# Locating the biaxial strain in the (0001) plane at which MgZnO2 (R3m) reaches a target band gap

The target is a band gap of 3.890 eV for MgZnO2 (R3m), with a tolerance of 0.004 eV. We vary the biaxial strain in the (0001) plane and calculate each setting with GLLB-SC in GPAW. Structural relaxation was done beforehand with PBEsol. For this question the available settings are -1.6, -0.8, 0, +0.8 and +1.6 %. Intermediate values cannot be run.

A first run at 0 % yields 3.857 eV. The value is below the target. With only one point we cannot tell the direction, so we try +1.6 % next and get 3.809 eV. Drawing a straight line through the last two results, we expect the target at about -1.10 %. The nearest setting we can use is -0.8 %, and it gives 3.873 eV. A linear estimate from the last two runs puts the target near -1.44 %. We run at -1.6 %, the closest setting available, and get 3.893 eV. The result lies within the tolerance, which completes the search after four runs.

The runs discussed above are listed in the table that follows, in the order they were performed.

| strain (%) | band gap (eV) |
|---|---|
| 0 | 3.857 |
| 1.6 | 3.809 |
| -0.8 | 3.873 |
| -1.6 | 3.893 |